To find the biaxial strain in the (001) plane giving AlGaInP3 (Imm2) a strain normal to the plane of -1.01 % (tolerance 0.20 %), a series of PBE+D3(BJ) calculations was run in CP2K 2026.2. Runs are limited to -2, -1, +1 and +2 %.

At -2 %, the calculated value is 2.00 %. The current result is too high. Since a crystal that is stretched in a plane usually gets thinner across it, the next run uses -1 %, on the side this indicates. It gives 1.01 %. A linear estimate from the last two points puts the target near +1.0 %. The run at +1 %, the closest available setting, gives -1.03 %. The deviation from the target is within the tolerance, which ends the search.